For TaB2 (P6/mmm), the density should come to 12.27 g/cm³, within 0.03 g/cm³, and the task is to find the share of Ta replaced by W that does this. Calculations are made with MS-PBEl in VASP. The calculations can be set up at 0, 33.3, 66.7 and 100 %, and at no other settings.

Starting at 33.3 %, the calculation gives 12.47 g/cm³. Too high so far. Since a single run gives no direction, a second one follows at 66.7 %, with 12.68 g/cm³.

A linear estimate from the last two points puts the target near 1 %. I run at 0 %, the closest setting, and get 12.28 g/cm³. With this result inside the tolerance, the search is complete after three runs.